# Locating a wanted band gap among crystals that contain silicon

The question addressed here is which of 10 crystals that contain silicon has a band gap of 3.1 eV, within 0.1 eV. The band gap is calculated with PBE in CP2K for one candidate at a time. The calculations start from crystal structures that had already been relaxed with PBEsol. Each candidate's mean atomic mass is available beforehand and is given in the following table.

```
candidate          mean atomic mass (u)
Cd2MoSiO7 (Cm)                       42
Ti2CdSi (Imma)                       59
SiGeSn2O8 (Cmm2)                     39
HfSi2GeO8 (I-4m2)                    36
NiPdPt2Si4 (Pm)                      83
Ti3NiSi4 (Pm)                        39
Zr2SiN4 (Imma)                       38
YFe2Si2 (I4/mmm)                     51
ZnCdSi2O6 (R3)                       33
Pt2Si2Ge (I4/mmm)                   104
```

Previous results for crystals that contain silicon suggest an opposing trend: where the mean atomic mass is higher, the band gap is mostly smaller, and the search draws on this.

The first candidate is YFe2Si2, and its band gap is calculated to be 0.0 eV. With the value too low, the next choice is ZnCdSi2O6, which has a lower mean atomic mass of 33 u and gives 3.1 eV. This crystal is therefore the one that was sought, and the search ends here.